## Choosing among crystals of two elements by their Drude plasma energies

Which of 11 crystals of two elements has a Drude plasma energy of 5.1 eV, within 0.1 eV? The Drude plasma energy is calculated with AM05 in VASP, one candidate at a time. The Fermi velocity of the candidates, from earlier calculations, is as follows.

```
candidate           mean Fermi velocity (×10⁵ m/s)
TiAl3 (I4/mmm)                                 4.6
ScRu (CsCl type)                               5.3
YCu (CsCl type)                                5.8
AlRh (CsCl type)                               5.7
AlCu (CsCl type)                               8.8
ScAl3 (Cu3Au type)                             7.2
YS (rock salt)                                 8.9
AlCo (CsCl type)                               3.2
NbRh (P4/mmm)                                  6.2
ZrC (rock salt)                                5.6
YAu (CsCl type)                                6.0
```

In crystals of two elements, as earlier results show, the Drude plasma energy is mostly higher where the Fermi velocity is higher. This points to which candidate to take.

We begin with YAu. Its Drude plasma energy comes out as 5.4 eV. This is too high, so the next candidate should have a lower Fermi velocity: ZrC, with 5.6 ×10⁵ m/s. It gives 3.2 eV. From a straight line through the two latest results, we expect the target near a Fermi velocity of 5.9 ×10⁵ m/s. The nearest remaining candidate is YCu, with 5.8 ×10⁵ m/s, which gives 5.2 eV. No further crystals need to be checked, since this one is within the tolerance of the target.